In search of the right pressure: the onset of strong absorption of CaAg2S2 (P-3m1)

At which pressure does the onset of strong absorption of CaAg2S2 (P-3m1) reach 3.87 eV, within 0.02 eV? Calculations with HSE06 in VASP 6.6.1 are used to answer this question. Within this study, a crystal can be computed at 0, 5, 10 and 20 GPa only.

An initial run is made at 0 GPa, and it gives 3.69 eV.

The search began at the very edge of the available settings, and that first result fell short. The next step was therefore 5 GPa, and it produced 3.87 eV.

This meets the target within the tolerance, and two runs were needed in all.